Matching a wanted density within crystals of three elements

Search over 11 crystals of three elements for a density of 5.63 g/cm³, within 0.30 g/cm³. One PBE calculation per candidate, run in VASP.

The mean atomic mass is already known for every candidate:

```
candidate  structure  mean atomic mass (u)
TiReSi         P-62m                    87
AlIn5P6         P31m                    66
ZrWC2          P-6m2                    75
W2Si3Ge           Cm                    87
LaRh2Si2      I4/mmm                    80
Ti3CrN4        P-6m2                    31
Ni2PdPt         P4mm                   105
Ta5Nb5Si6        I-4                    96
MgGeO2        P2_1/m                    32
Zr3HfC4         C2/m                    63
ZrNb2N3        P-3m1                    53
```

Earlier results for crystals of three elements show that those with a higher mean atomic mass mostly have a higher density. This guides the choice of the next candidate. Starting with ZrWC2: 10.80 g/cm³. Too high, so a crystal with a lower mean atomic mass is next: Ti3CrN4 (mean atomic mass 31 u). It gives 5.53 g/cm³. That is within the tolerance around the target of 5.63 g/cm³, so this crystal is the answer. The search took two runs.